Calculations with PBEsol, performed in PySCF 2.15.1, are used to find the strain along the line at right angles to a shortest lattice vector under uniaxial stress that brings the minimum direct gap of WTe2 (single layer) to 1.154 eV within 0.008 eV. The settings accessible to the calculations are restricted to -1.6, -0.8, 0, +0.8 and +1.6 %.

At 0 %, a value of 1.235 eV is obtained. With the value too high and the direction of change not yet known, a second setting, +1.6 %, is tried. This gives 1.151 eV. Since the deviation from 1.154 eV is within the tolerance, this setting was accepted and the search was terminated after two runs.